The density of LaNi5 (P6/mmm) should come to 9.091 g/cm³, within 0.080 g/cm³. Runs with SevenNet-l3i5 in SevenNet 0.13.0 search for the pressure that gives it. The only available settings are 0, 4, 8 and 16 GPa.

The first run, at 8 GPa, gives 8.851 g/cm³.

The current result is too low. This points to 16 GPa, because pressure raises the density, and the run at 16 GPa gives 9.240 g/cm³.

The search ends without a match. Of 8 GPa and 16 GPa, whose results enclose the target 9.091 g/cm³, 16 GPa is closer with 9.240 g/cm³, but still outside tolerance. A linear estimate places the target at about 12.9 GPa.